We ask at which biaxial strain in the (11-20) plane the maximum zone-centre phonon frequency without LO shift of WO3 (P6/mmm) reaches 1071.57 cm⁻¹, within 3.00 cm⁻¹, and answer with HSE06 calculations in the unnamed plane-wave code. Runs are available at -2.4, -1.2, 0, +1.2 and +2.4 % and at no other setting.

Our first run uses +2.4 % and returns 1007.16 cm⁻¹. Because the first run sits at an extreme setting and falls short of the target, every remaining candidate lies on one side of it. The next run uses +1.2 % and yields 1008.61 cm⁻¹. The value moves toward the target without reaching it, so the next run goes further, to 0 %, and yields 1011.36 cm⁻¹. The step helps but not enough. A run further on, at −1.2 %, returns 1042.65 cm⁻¹. Drawing a straight line through the last two results places the target near −2.3 %. We take −2.4 %, the nearest setting we can use, and obtain 1072.52 cm⁻¹. That meets the target of 1071.57 cm⁻¹ within the tolerance, and the search stops after five runs.